Matching a set mean nearest-neighbour distance for ReMo3Se2S6 (P3m1) by varying the biaxial strain in the (0001) plane

At which biaxial strain in the (0001) plane does the mean nearest-neighbour distance of ReMo3Se2S6 (P3m1) come to 2.4330 Å, within 0.0010 Å? Calculations with PBE+D3(BJ), run in GPAW, are used to find out. Calculations are available only at 0, +1.5, +3 and +4.5 %.

The search begins at 0 %, which gives 2.4187 Å. At this stage the result is too low. It is known that stretching a crystal usually moves its atoms apart, so the search moved to +1.5 %, which gave 2.4263 Å. A linear estimate from the last two runs puts the target at roughly +2.8 %. The closest setting available is +3 %, and it gives 2.4332 Å. This meets the target within the tolerance, so the search is complete after three runs.